Transverse strain of W3MoSe4S4 (Pm) and the strain along [010] under uniaxial stress required for a given value

This entry determines, by calculations with PBE+D3(BJ) in GPAW, the strain along [010] under uniaxial stress that brings the transverse strain of W3MoSe4S4 (Pm) to 0.27 % within 0.03 %. The settings open to calculation are restricted to -1.5, -0.75, +0.75 and +1.5 %.

The initial run is made at +0.75 % and gives -0.13 %.

The value so far is too low. Since a crystal that is stretched in one direction usually shrinks across it, the next setting is -1.5 %, which gives 0.25 %.

This falls within the tolerance of the target, so the search ends.